### Finding the biaxial strain in the (0001) plane that gives SnS2 (CdI2 type) a target maximum zone-centre phonon frequency without LO shift

The target here is a maximum zone-centre phonon frequency without LO shift of 339.8 cm⁻¹ for SnS2 (CdI2 type), accepted within 0.9 cm⁻¹. Runs at different values of the biaxial strain in the (0001) plane are calculated with PBE+D3(BJ) in the unnamed code until one meets it. Calculations are possible at -0.8, 0, +0.8 and +1.6 %. Settings in between these values are not covered.

The first run, at 0 %, gives 333.4 cm⁻¹. The result lies below the target. With only one run, the direction is not yet known, so the next run is placed at -0.8 %. It gives 339.3 cm⁻¹. With this result inside the tolerance, the workflow stops, having used two runs in total.